Choosing one of the films with (11-20) faces that contain silicon by its work function

In this part I wanted to find out which of 14 films with (11-20) faces that contain silicon has a work function of 4.660 eV, within 0.030 eV. I calculated the work function for one candidate at a time with PBE in GPAW 26.7.0. The table below lists the mean nearest-neighbour distance of each candidate, taken from earlier calculations.

```
candidate            crystal structure                     film  mean nearest-neighbour distance (Å)
MoSiC2(11-20)                      R3m                    6.2 Å                                1.885
TiSi3C4(11-20)                    P3m1                    4.7 Å                                1.849
Ta5Nb5Si3Ge2(11-20)                  –   8 Å, Ge at the surface                                2.514
Ba2Ca3Al5Si5(11-20)                  –  10 Å, Ba at the surface                                2.692
Si6SnC(11-20)                      R3m                   11.3 Å                                2.142
TaSiC2(11-20)                   P6_3mc                    8.1 Å                                1.921
HfSi(11-20)                  NiAs type                    9.3 Å                                2.658
MoSi3C4(11-20)                    P3m1                    4.7 Å                                1.843
TiNiSi4(11-20)                    R-3m                    5.5 Å                                2.351
WSiC2(11-20)                       R3m                    9.3 Å                                1.908
SiC2(11-20)                       P3m1                    4.4 Å                                1.646
CoNi2Si6(11-20)                  P-3m1                    7.6 Å                                2.325
SiGeC(11-20)                      P3m1                    5.0 Å                                1.852
Ta5Nb5Si3C2(11-20)                   –    8 Å, C at the surface                                2.260
```

Earlier results for films with (11-20) faces that contain silicon show that those with a larger mean nearest-neighbour distance mostly have a smaller work function. I used this to guide my choice.

My first calculation was for WSiC2(11-20), with a result of 4.613 eV. This was too low, so I chose a crystal with a smaller mean nearest-neighbour distance next: MoSiC2(11-20), whose mean nearest-neighbour distance is 1.885 Å. It gave 4.563 eV. The result of MoSiC2(11-20) went against the trend I had assumed, which means the mean nearest-neighbour distance does not explain everything. I continued with the remaining candidates. Because the result was too low, I looked for a smaller mean nearest-neighbour distance and chose MoSi3C4(11-20) at 1.843 Å. I got 4.838 eV. To bring the result down, I went to SiGeC(11-20), which has a larger mean nearest-neighbour distance (1.852 Å). Its result was 4.639 eV. So this is the crystal I was searching for, and I stopped at this point.